# How the biaxial strain in the (001) plane can be chosen to give Sn4TeSe2S5 (Cm) a set band gap

Our aim is to find the biaxial strain in the (001) plane at which Sn4TeSe2S5 (Cm) has a band gap of 0.448 eV, within 0.008 eV. To this end we carry out a series of r2SCAN calculations in GPAW 26.7.0. The calculations, however, can be carried out only at 0, +0.75, +1.5 and +2.25 %, so any answer has to come from among these settings.

The first run, at +2.25 %, gives 0.490 eV. A value that is too high at an end of the range tells us which way to go, since settings exist on one side only. The next step is +0.75 %, and this run gives 0.391 eV. Fitting a straight line to the last two points, we expect the target at about +1.61 %, so the next run is at +1.5 %, the nearest available setting. It yields 0.446 eV. That falls within the tolerance, so no further runs are needed, and the search is complete after three runs.

All of the runs described above appear in the table below, which keeps them in the order in which they were made.

| strain (%) | band gap (eV) |
|---|---|
| 2.25 | 0.490 |
| 0.75 | 0.391 |
| 1.5 | 0.446 |